Tuning the volume per atom of ZrTi5 (P-6m2) through the pressure

I wanted to find the pressure at which ZrTi5 (P-6m2) has a volume per atom of 16.45 Å³ (tolerance 0.10 Å³), so I ran SIESTA with WC at several settings. Of all the settings, only 0, 5, 10 and 20 GPa are open to me for runs.

The first calculation was at 5 GPa. It came out at 17.08 Å³. The last result was too high, and since pressure lowers the volume per atom, 20 GPa was the sensible next setting. That run gave 15.52 Å³. A straight line through the last two runs reaches the target at about 11.1 GPa. The nearest setting I could use was 10 GPa, and it gave 16.49 Å³. Close enough to the target, so I stopped here.